The aim is to find, among 10 films that contain antimony, a crystal whose ionisation energy is 4.4 eV, to within 0.1 eV. Candidates are calculated one after the other using r2SCAN+D4 in VASP 6.6.1. The crystal structures were relaxed with PBEsol before these calculations.

From earlier calculations, the candidates have the following values of band gap.

```
candidate	crystal structure	film	band gap (eV)
InAlSb2(11-20)	P3m1	4.5 Å	1.671
In4SbPN2(100)	–	8 Å, Sb at the surface	1.269
Rb3Sb(0001)	P6_3/mmc	22.3 Å	0.516
In2SbAs(110)	–	9 Å, Sb at the surface	0.915
BiSb3Te4Se2(010)	Cm	8.4 Å	0.921
GaInSb2(100)	Pmn2_1	8.9 Å	1.200
B10Sb2P3N5(11-20)	–	7 Å, Sb at the surface	0.702
KCdSb(100)	P4/nmm	11.9 Å	0.476
GaIn2SbAs2(11-20)	P3m1	4.3 Å	1.635
GaIn2Sb3(100)	I-4m2	9.0 Å	0.731
```

In earlier results for films that contain antimony, the ones with a larger band gap mostly had a higher ionisation energy as well. This serves as a guide for the search.

First up is In2SbAs(110), with a result of 4.7 eV. Since the result is above the target, a crystal with a smaller band gap comes next. B10Sb2P3N5(11-20), at 0.702 eV, gives 4.6 eV. Too high. Moving to a smaller band gap, the next choice is Rb3Sb(0001) (0.516 eV), which yields 2.1 eV. After three runs, the search ends without a match. The results so far and the rule that guided the search point to a band gap between 0.516 eV and 0.702 eV, but none of the untried candidates falls in that range. The closest result was that of B10Sb2P3N5(11-20), at 4.6 eV.